### Screening crystals of two elements for a target density

We search 16 crystals of two elements for a density of 13.31 g/cm³, within 0.50 g/cm³. One candidate is calculated at a time, with PW91 in SIESTA 5.4.2.

The mean atomic mass is already known for each candidate:

| candidate | mean atomic mass (u) |
|---|---|
| NiSi (Pnma) | 43.4 |
| HgTe (zinc blende) | 164.1 |
| RbF (rock salt) | 52.2 |
| MoSi2 (P6_222) | 50.7 |
| VN (wurtzite) | 32.5 |
| CsK2 (P6_3/mmc) | 70.4 |
| YPt (Pnma) | 142.0 |
| InAs (wurtzite) | 94.9 |
| W3Mo (P2/m) | 161.9 |
| MnFe3 (Pmm2) | 55.6 |
| WO2 (rutile) | 71.9 |
| CoRh (R-3m) | 80.9 |
| Cs2S3 (Cmc2_1) | 72.4 |
| PtMo (Pmma) | 145.5 |
| LaIr5 (P6/mmm) | 183.3 |
| AuPd3 (Cu3Au type) | 129.1 |

The choice follows a trend seen in earlier results for crystals of two elements. When the mean atomic mass is higher, the density is mostly higher too.

We start with NiSi. It gives 5.88 g/cm³. Too low. We pick a candidate with a higher mean atomic mass, AuPd3 (129.1 u). The result is 13.42 g/cm³. This crystal meets the target of 13.31 g/cm³. The search ends here.